Which of these 10 crystals that contain aluminium reaches a mean nearest-neighbour distance of 2.44 Å (within 0.03 Å)? We check one candidate after another with PBEsol calculations in GPAW.

The table below gives the mean atomic mass of each candidate, which is known beforehand.

| candidate | structure | mean atomic mass (u) |
|---|---|---|
| ZnAl | CsCl type | 46 |
| CsAlO2 | Fd-3m | 48 |
| Al5Cu3Ag2 | C2/m | 54 |
| Al5Ni2Cu | Pm | 39 |
| MnAl2B6 | C2/m | 19 |
| CaAl2SnO6 | R-3 | 31 |
| AlGaTl2Se4 | I-42m | 103 |
| Li2AlGa2Ge | P1 | 42 |
| Zr4AlIn | P-6m2 | 84 |
| Al2CoO4 | spinel | 25 |

The choice is guided by a trend seen in earlier results for crystals that contain aluminium: the ones with a higher mean atomic mass mostly have a larger mean nearest-neighbour distance.

First up is Li2AlGa2Ge, with a mean nearest-neighbour distance of 2.62 Å.

That is too high, so we pick a crystal with a lower mean atomic mass next: CaAl2SnO6, whose mean atomic mass is 31 u. It gives 1.96 Å.

A linear estimate from the last two results points to a mean atomic mass of roughly 39 u. The closest remaining candidate is Al5Ni2Cu, at 39 u, which gives 2.48 Å.

After three runs, the search ends without a hit. The results and the search rule point to a mean atomic mass between 31 u and 39 u for the crystal we are after, and no candidate left on the list sits there. Closest result: Al5Ni2Cu, with 2.48 Å.